Using PBE in Quantum ESPRESSO, we search for the strain along [0001] under uniaxial stress that gives PbClF (P6_3/mmc) a transverse strain of -0.07 %, within 0.02 %. Only the settings -1, -0.5, +0.5 and +1 % were available for the calculations.

At -1 %, the first calculation gives 0.17 %.

The value so far is too high. Since a crystal that is stretched in one direction usually shrinks across it, the next setting should lie on the side that corrects this, so we try +0.5 %, which gives -0.08 %.

That is close enough to the target of -0.07 %, and the search stops after two runs.

From interpolation between the runs, exactly -0.07 % corresponds to roughly +0.440 %.